Question: what biaxial strain in the (001) plane gives CdS (zinc blende) a mean nearest-neighbour distance of 2.512 Å, within 0.001 Å? Runs at several settings with PBEsol+D3 in SIESTA 5.4.2 answer it. Only the following settings can be run: -1.2, 0, +1.2 and +2.4 %.

A first calculation at +2.4 % gives 2.516 Å. Current value: too high. Because stretching a crystal usually moves its atoms apart, the search moves toward +1.2 %. Result: 2.512 Å. With this, the target 2.512 Å is met within the tolerance. The search is complete.